Biaxial strain in its plane needed for the target electron affinity of CrBr3 (single layer)

We look for the biaxial strain in its plane at which CrBr3 (single layer) has an electron affinity of 4.868 eV, within 0.007 eV. All runs use WC in PySCF 2.15.1. Before these calculations, all structures had been relaxed with PBE. Runs are possible only at 0, +0.5, +1 and +1.5 %.

Run 1 at 0 % gives 4.813 eV. Since the first run, at an extreme setting, came out too low, settings on only one side are left. Next: +1 %, giving 4.881 eV. The target lies between the results at 0 % and +1 %, so the next run is at +0.5 %, between them. It gives 4.847 eV. The search ends without a match. Between the neighbouring settings +0.5 % and +1 % the result crosses 4.868 eV, but neither falls within tolerance. +1 % comes closest, with 4.881 eV, and a straight line between the two gives about +0.81 %.